# Finding the strain along [100] under uniaxial stress that gives Co5Ir (Cmmm) the wanted mean nearest-neighbour distance

Here the target is a mean nearest-neighbour distance of 2.501 Å for Co5Ir (Cmmm), within 0.001 Å, and the quantity we vary is the strain along [100] under uniaxial stress. Calculations are done with MACE-MPA-0 in MACE 0.3.16. Keep in mind that calculations are available only at -3, -2, -1 and 0 %, so the answer has to be one of these settings.

A first run at 0 % gives 2.507 Å.

So far the result is too high. Recall that stretching a crystal usually moves its atoms apart. Following that, we try −2 % next and obtain 2.493 Å.

A linear estimate from the last two points puts the target near −0.9 %. We take the closest setting, −1 %, and obtain 2.501 Å.

This meets the target of 2.501 Å within the tolerance, so no further runs are needed.